Zr3HfS8 (P-4m2): finding the pressure for a given lattice parameter c

Task: determine the pressure for which the lattice parameter c of Zr3HfS8 (P-4m2) equals 12.619 Å to within 0.020 Å, using PET-MAD-S 1.6 calculations in UPET 0.3.1. The runs are restricted to 0, 1.5, 3 and 6 GPa, and no other settings are available.

A first calculation at 0 GPa yields 12.985 Å. The current result is too high. Given that pressure usually shortens the lattice parameters, 1.5 GPa is the sensible next choice, and it yields 12.879 Å. A linear estimate from the last two runs puts the target near 5.2 GPa. We take the closest setting, 6 GPa, and obtain 12.609 Å. That is close enough to the target, so we stop here.